At which biaxial strain in the (001) plane does Nb2W2Mo (Cm) attain a density of 13.102 g/cm³ within 0.030 g/cm³? I address this question with PET-OMat-S in UPET. Calculations were feasible at -3, -1.5, 0, +1.5 and +3 % and at no other setting.

My first run, at +1.5 %, gives 12.657 g/cm³.
At this point my result was too low. It is known that stretching a crystal usually lowers its density, so the next setting I chose was -1.5 %, and it yielded 12.967 g/cm³.
The last two runs, joined by a straight line, put the target at roughly -2.8 %. At -3 %, the nearest available setting, I find 13.103 g/cm³.
This matches the target of 13.102 g/cm³ within the tolerance, so I stopped the search after three runs.

The table below lists all runs described above, in the order in which I performed them.

\begin{tabular}{lr}
\hline
strain (\%) & density (g/cm³) \\
\hline
1.5 & 12.657 \\
-1.5 & 12.967 \\
-3 & 13.103 \\
\hline
\end{tabular}